# Finding the biaxial strain in its plane at which PtO2 (single layer) reaches a target band gap

At which biaxial strain in its plane does the band gap of PtO2 (single layer) come to 3.46 eV, within 0.02 eV? This question is answered here with HSE06@PBE calculations in GPAW. The geometries were not relaxed as part of these calculations, but had been relaxed beforehand with PBEsol. Only the settings -1.6, -0.8, 0, +0.8 and +1.6 % were available for the runs.

At 0 %, the first calculation gives 3.27 eV. Because the value is too low and the direction is not yet known, the next run was made at +0.8 %, and it gives 3.18 eV. Drawing a straight line through the last two results, the target would be reached at about -1.69 %. The closest setting available is -1.6 %, and it gives 3.46 eV. This is close enough to the target of 3.46 eV, so the search ended after three runs.